This section searches for the pressure at which TiH2 (fluorite) has a density of 3.913 g/cm³, within 0.006 g/cm³. The runs use PBE in Quantum ESPRESSO 7.5. The data set covers 0, 1.5, 3 and 4.5 GPa and no intermediate settings.

At 0 GPa, the starting run gives 3.831 g/cm³. It is known that pressure raises the density. With the current value too low, the next setting is 1.5 GPa, and it gives 3.871 g/cm³.

A linear estimate from the previous two runs gives about 3.1 GPa. Next comes 3 GPa, the nearest available setting, with 3.910 g/cm³. With the target of 3.913 g/cm³ met within the tolerance, the search ends.